At what pressure is the volume per atom of WMoTe2S2 (P-6m2) equal to 18.93 Å³, within 0.08 Å³? LDA calculations in SIESTA 5.4.2 give the answer. The available settings are 0, 2, 4 and 6 GPa, and no others can be run.

Starting at 0 GPa gives 20.41 Å³. 4 GPa comes next, because pressure lowers the volume per atom and the value so far is too high. It gives 19.29 Å³.

A straight line through the last two runs reaches the target at about 5.3 GPa. The nearest available setting is 6 GPa, which gives 18.89 Å³. This meets the target of 18.93 Å³ within the tolerance, and the search ends after three runs.